Screening crystals of space group P4/mmm for a specified shear modulus

Among 10 crystals of space group P4/mmm, a crystal is sought with a shear modulus of 87.20 GPa, within a tolerance of 2.00 GPa. The shear modulus of each candidate is calculated in turn with r2SCAN, using the unnamed plane-wave code.

The table below lists the mean nearest-neighbour distance of each candidate, taken from earlier calculations.

| candidate | mean nearest-neighbour distance (Å) |
|---|---|
| Al2NiRu | 2.54 |
| HfVB2 | 2.27 |
| TiAl2Rh | 2.75 |
| ZrHfN2 | 2.28 |
| Mg5ZnS6 | 2.57 |
| Mg5ZnO6 | 2.10 |
| TiTa3Ru2 | 2.75 |
| TiAlCo2 | 2.52 |
| Ti2Al5W | 2.75 |
| NiAgIr2 | 2.66 |

In earlier results for crystals of space group P4/mmm, the mean nearest-neighbour distance and the shear modulus mostly move in opposite directions, those with a larger mean nearest-neighbour distance having a lower shear modulus. This serves as a guide to the choice.

The first calculation, for Al2NiRu, gives a shear modulus of 114.41 GPa.

Being too high, this value points to a crystal with a larger mean nearest-neighbour distance. TiAl2Rh, with 2.75 Å, is calculated next and gives 72.88 GPa.

A straight line through the last two results places the target at a mean nearest-neighbour distance of about 2.68 Å. Of the remaining candidates, NiAgIr2 comes closest, with 2.66 Å, and gives 87.92 GPa.

The result matches the target of 87.20 GPa, so this crystal is the one sought.